Worked example: choosing from crystals of four elements by mean nearest-neighbour distance

Which of 10 crystals of four elements has a mean nearest-neighbour distance of 2.7898 Å, to within 0.0200 Å? The mean nearest-neighbour distance is calculated with vdW-DF-cx in SIESTA 5.4.2, one candidate at a time.

The table lists the candidates together with their mean atomic masses, which are already known.

```json
[
  {"candidate": "Na5InSe2S2", "structure": "P2_1", "mean atomic mass (u)": 45.18},
  {"candidate": "ZnAg2SnS4", "structure": "I-4", "mean atomic mass (u)": 66.01},
  {"candidate": "HfTi3N4Cl4", "structure": "Cmm2", "mean atomic mass (u)": 43.33},
  {"candidate": "ScGeSbSe4", "structure": "R3m", "mean atomic mass (u)": 79.32},
  {"candidate": "In6Sb3PN2", "structure": "Cm", "mean atomic mass (u)": 92.77},
  {"candidate": "TiMnBr2O2", "structure": "Pmm2", "mean atomic mass (u)": 49.10},
  {"candidate": "SrLaGaO4", "structure": "I4mm", "mean atomic mass (u)": 51.46},
  {"candidate": "Re3SnSe4S4", "structure": "Pmm2", "mean atomic mass (u)": 93.46},
  {"candidate": "GaInBiBr", "structure": "P6_3mc", "mean atomic mass (u)": 118.36},
  {"candidate": "BaCaNb2O6", "structure": "P4mm", "mean atomic mass (u)": 45.92}
]
```

For crystals of four elements, earlier results indicate that the mean nearest-neighbour distance is mostly larger where the mean atomic mass is higher. We let this steer the search.

We begin with TiMnBr2O2, and its mean nearest-neighbour distance is found to be 2.1659 Å. The result is below the target. The next candidate should have a higher mean atomic mass, and GaInBiBr, at 118.36 u, gives 2.7949 Å. That matches the target of 2.7898 Å, so this crystal is the one sought.